## LiNbO2 (P6_3/mmc): adjusting biaxial strain in the (11-20) plane to obtain a required static permittivity

The aim is to find the biaxial strain in the (11-20) plane at which LiNbO2 (P6_3/mmc) attains a static permittivity of 15.2 (tolerance 0.1). Calculations with PBEsol in VASP are used to answer this. The admissible settings are limited to -0.5, 0, +0.5 and +1 %.

At 0 %, the initial calculation yields 14.5. Since the value is too low and the direction is not yet known, +0.5 % is tried next. The result is 14.8. A straight line through the last two runs reaches the target at about +1.17 %. The nearest available setting, +1 %, gives 15.2. This lies within the tolerance, and the search ends here.